## Search among crystals of space group R32 that contain tungsten for a target minimum optical phonon frequency

To find which of 10 crystals of space group R32 that contain tungsten reaches a minimum optical phonon frequency of 95 cm⁻¹ within 3 cm⁻¹, the minimum optical phonon frequency is calculated for one candidate after another with PBEsol in the unnamed plane-wave code.

Previously calculated bulk modulus for each candidate:

| candidate | bulk modulus (GPa) |
|---|---|
| TaW2N3 | 390 |
| W5Mo3 | 300 |
| Ti3Al2W3 | 183 |
| Nb3W5 | 261 |
| Ta3Al2W3 | 225 |
| VW2N3 | 395 |
| Ti3W5 | 232 |
| W3P2C | 293 |
| Nb3Al2W3 | 215 |
| Al2W3Mo3 | 254 |

In earlier results for crystals of space group R32 that contain tungsten, the minimum optical phonon frequency is mostly higher when the bulk modulus is higher. This is used to choose the next candidate. First calculated: Nb3Al2W3, at 77 cm⁻¹. The result falls short of the target. Next is a crystal with a higher bulk modulus, Al2W3Mo3 (254 GPa), which gives 133 cm⁻¹. A linear estimate from the last two results gives a bulk modulus of about 228 GPa. The closest remaining candidate is Ta3Al2W3 (225 GPa), which yields 70 cm⁻¹. The straight line through the last two results reaches the target at a bulk modulus of about 237 GPa, and Ti3W5 (232 GPa) is closest among those left. It gives 93 cm⁻¹. It matches the target of 95 cm⁻¹. Search complete after four runs.